**Finding a target formation energy among crystals of space group Cmcm**

A formation energy of -0.3078 eV/atom, within 0.0600 eV/atom, is looked for among 10 crystals of space group Cmcm. Candidates are calculated singly with PBEsol in VASP 6.6.1. The candidates are listed with their known mean atomic mass.

```
candidate  mean atomic mass (u)
HfSi2                      78.2
Ta3As2P                   120.6
CaIrO3                     56.1
K2CuP                      43.2
Fe2CoPt                    91.4
WSiGe                      94.9
Pt2W                      191.3
CdSO4                      34.7
LaMnSi2                    62.5
CaCo2O4                    31.7
```

The candidates were chosen with the help of a trend seen in earlier results for crystals of space group Cmcm: where the mean atomic mass is higher, the formation energy is mostly higher as well.

The search is started with CaIrO3. Its formation energy is found to be -1.7897 eV/atom.

With the result below the target, Pt2W is calculated next, as its mean atomic mass of 191.3 u is higher. This yields -0.3654 eV/atom.

This crystal is therefore the one that was sought, and the search ends after two runs.